This search asks at which biaxial strain in the (0001) plane the density of Al3In3PN5 (P3m1) reaches 5.075 g/cm³, within 0.007 g/cm³. PBEsol calculations in VASP 6.6.1 answer it. Runs exist only at the following settings: -0.75, 0, +0.75 and +1.5 %.

We start at +1.5 % and obtain 4.970 g/cm³. So far the result is too low. Because stretching a crystal usually lowers its density, the next run uses 0 % and obtains 5.071 g/cm³. The target, 5.075 g/cm³, is reached within the tolerance, and the search stops.